## Screening crystals of three elements for a target minimum direct gap

We sought, among 10 crystals of three elements, a crystal with a minimum direct gap of 3.825 eV to within 0.100 eV. Candidates were calculated one after another with B1WC using VASP. The structures entering these calculations had been optimized with r2SCAN.

The candidates and their previously known mean atomic mass are as follows.

| candidate | structure | mean atomic mass (u) |
|---|---|---|
| TaGaO4 | C2/m | 52.4 |
| CsPbI3 | Cmcm | 144.2 |
| Ca5SeS4 | C2/m | 40.8 |
| YAgO2 | R-3m | 57.2 |
| Al5GaAs6 | P-4m2 | 54.5 |
| BeSiN2 | I-42d | 16.3 |
| SrHF | P4/nmm | 35.9 |
| Al3GaRu2 | C2 | 58.8 |
| Al5GaSb6 | P-4m2 | 77.9 |
| Ga2InAs3 | Imm2 | 79.8 |

Earlier results establish a tendency within crystals of three elements: those with a higher mean atomic mass mostly have a smaller minimum direct gap. The candidates were chosen with this in mind.

The calculation for BeSiN2, taken first, gives 4.763 eV. As the result exceeds the target, we turned to a crystal with a higher mean atomic mass, namely SrHF (35.9 u), which yields 3.853 eV. As this value matches the target within the tolerance, the search ends with this crystal, after two runs in total.